The task is to find the pressure at which SrZrO3 (cubic perovskite) has a band gap of 3.404 eV. A deviation of 0.005 eV is allowed. Each run is a calculation with PBE, done in VASP. Only the following settings can be computed: 0, 2.5, 5 and 7.5 GPa.

We start at 0 GPa. The result is 3.307 eV.

The first run used a setting at one end of the range, and its value is too low. Only settings on one side remain. The next run uses 5 GPa. It gives 3.373 eV.

The last two runs define a straight line. On it, the target lies at roughly 7.3 GPa. The closest setting we can use is 7.5 GPa, which gives 3.403 eV.

The target of 3.404 eV is reached within the tolerance. The search ends after three runs.